The task is to find the pressure at which the lattice parameter a of CsHf2InO6 (P4/mmm) reaches 4.139 Å, within 0.004 Å, using MACE-MPA-0 calculations in MACE. Only the settings 0, 3, 6 and 9 GPa were available for the runs.

At 0 GPa, the first run yields 4.198 Å. So far the result is too high, and because pressure usually shortens the lattice parameters, the search moves to 6 GPa. There the calculation gives 4.138 Å. This is within the tolerance, and the search ends after two runs.